We have 8 crystals of the CdI2 type, and we want the one whose mean nearest-neighbour distance comes to 1.8006 Å, give or take 0.0200 Å. Each candidate gets its own vdW-DF3-opt2 calculation in Quantum ESPRESSO.

We don't have to calculate the mean atomic mass. It is already known for all candidates:

| candidate | mean atomic mass (u) |
|---|---|
| ZrS2 | 51.78 |
| SiO2 | 20.03 |
| SiSe2 | 62.01 |
| HfS2 | 80.87 |
| HfTe2 | 144.56 |
| ZrSe2 | 83.06 |
| SnSe2 | 92.22 |
| SiS2 | 30.74 |

Among crystals of the CdI2 type, earlier results show that a higher mean atomic mass mostly comes with a larger mean nearest-neighbour distance. This guides which candidate we try next. Our first choice is SiS2, and we get 2.3188 Å. Too high. SiO2, whose mean atomic mass is 20.03 u, is lower in mean atomic mass and gives 1.8041 Å. SiO2 meets the target with 1.8041 Å. That took two runs.